The aim is to find the strain along [010] under uniaxial stress at which Ba2TaBiO6 (C2/m) has a density of 8.184 g/cm³, within 0.008 g/cm³. The runs were made with PBEsol in VASP. Calculations can be run only at the settings -4.5, -3, -1.5 and 0 %, so the answer has to be taken from among these values.

A first run is made at 0 %. It gives 8.130 g/cm³. It is known that stretching a crystal usually lowers its density. As the value obtained so far is too low, the search moves to -1.5 %, and the result there is 8.183 g/cm³. Since this falls within the tolerance, the search is complete after two runs.